# Locating the share of Zn replaced by Mg at which ZnSiN2 (P3m1) reached the desired band gap

For ZnSiN2 (P3m1), the aim was to find the share of Zn replaced by Mg at which the band gap came to 1.906 eV, to within 0.040 eV. This was done by calculations with HSE06+D3(BJ), using VASP 6.6.1. The crystal structures had been relaxed beforehand with PBE. No settings other than 0, 33.3, 66.7 and 100 % could be used for the runs.

Starting at 100 %, the calculation gave 2.743 eV. The first run used the extreme setting at one end of the available range, and its value was already too high. Only settings on one side of it could therefore bring the value down, and the next run used 33.3 %, which gave 2.176 eV. A straight line through the two most recent runs met the target at roughly 2 %. Since 0 % was the nearest available setting, it was taken next. It gave 1.888 eV. This result met the target of 1.906 eV within the tolerance, which ended the search after three runs.

All calculations mentioned in this section appear below, listed in the sequence in which they were run.

| share replaced (%) | band gap (eV) |
|---|---|
| 100 | 2.743 |
| 33.3 | 2.176 |
| 0 | 1.888 |